### CdSn3Se2S2 (R-3m): biaxial strain in the (0001) plane required for a target in-plane stress

For CdSn3Se2S2 (R-3m), the biaxial strain in the (0001) plane giving an in-plane stress of −0.526 GPa within 0.070 GPa is sought by calculation (PET-OMAD-S, UPET). The calculations can be done at -1, -0.5, +0.5 and +1 % and at no other settings.

The first calculation, at +0.5 %, yields 0.370 GPa.

Value too high at this point. Because more stretching needs more tensile stress, the correction points toward −0.5 %. Run at −0.5 %: −0.326 GPa.

From a linear estimate through the last two points, the target lies at about −0.79 %. The nearest setting available is −1 %, which gives −0.653 GPa.

The target −0.526 GPa falls between the results of the neighbouring settings −1 % and −0.5 %. Neither is within tolerance. Best available: −1 %, −0.653 GPa. By linear interpolation the target would be reached near −0.81 %.

Runs, in chronological order:

| strain (%) | in-plane stress (GPa) |
|---|---|
| 0.5 | 0.370 |
| −0.5 | −0.326 |
| −1 | −0.653 |